YRu2Si2 (I4/mmm): matching a target minimum optical phonon frequency through the pressure

For YRu2Si2 (I4/mmm), we looked for the pressure at which the minimum optical phonon frequency was 143 cm⁻¹, give or take 1 cm⁻¹. We ran PET-OMat-S in UPET at one setting after another. We could only run calculations at 0, 4, 8 and 12 GPa, so we limited the search to these settings.

We started at 12 GPa and got 157 cm⁻¹. We had started at one end of the range, and the result there was already too high. Because no setting lay further out on that side, the search could only continue in the other direction. The next run used 8 GPa and returned 150 cm⁻¹. A linear estimate from the last two runs put the target near 4.0 GPa. We used 4 GPa, the closest setting we could take, and obtained 143 cm⁻¹. This met the target of 143 cm⁻¹ within the tolerance, so we stopped.